For MgI2 (R-3m), I look for the biaxial strain in the (0001) plane that brings the mean nearest-neighbour distance to 2.9050 Å, with a tolerance of 0.0020 Å. Each run is a SevenNet-l3i5+D3(BJ) calculation in SevenNet 0.13.0. I can only run the calculation at the following settings: -2.4, -1.6, -0.8 and 0 %.

I start with a run at 0 % and obtain 2.9158 Å. My result is too high at this point. Since stretching a crystal usually moves its atoms apart, the next setting should be −0.8 %. It gives 2.9079 Å. The last step went the right way but not far enough, so I go further, to −2.4 %. It gives 2.8924 Å. Somewhere between −2.4 % and −0.8 % the target must be reached, so I run −1.6 % next. The result is 2.9001 Å. I have to stop here without a setting that works. The target, 2.9050 Å, falls between the results for −1.6 % and −0.8 %, and these are adjacent settings. The nearer result belongs to −0.8 % (2.9079 Å). Linear interpolation gives about −1.10 % for the target.